## Selecting one of the crystals that contain magnesium by its effective electron mass

We have 11 crystals that contain magnesium. We want one whose effective electron mass is 0.232 mₑ, give or take 0.020 mₑ. The effective electron mass comes from mBJ calculations in VASP, one crystal after another. The atomic positions and cells were first relaxed with PBE.

We already know the band gap of every candidate from earlier calculations. Here they are.

| candidate | structure | band gap (eV) |
|---|---|---|
| Mg3Zn4CdS8 | Pm | 3.7 |
| Mg2ZnO3 | P-3m1 | 4.8 |
| MgCuF3 | P2/m | 2.2 |
| Mg2ZnAsP | P3m1 | 1.3 |
| Mg2SiGeN4 | Pc | 4.5 |
| MgBeO2 | P3m1 | 5.9 |
| RbKMg4As2S2 | C222 | 2.0 |
| Mg2Zn3Te4Se | R3m | 1.8 |
| MgZn2CdSn2O8 | Pm | 2.7 |
| Mg2Zn2TeSe3 | Fmm2 | 2.8 |
| MgZnO2 | Pmn2_1 | 3.5 |

Earlier results for crystals that contain magnesium give a useful rule. A larger band gap mostly comes with a larger effective electron mass. So the band gap guides the choice.

We start with MgZn2CdSn2O8. The result is 0.343 mₑ. This is too high. So the next crystal should have a smaller band gap. We take RbKMg4As2S2, with band gap 2.0 eV. It gives 0.267 mₑ. From a straight line through the two most recent points, a band gap of about 1.7 eV is expected to meet the target. Among those left, Mg2Zn3Te4Se (1.8 eV) is nearest, and its result is 0.230 mₑ. The result is within the tolerance of the target. We have found the crystal.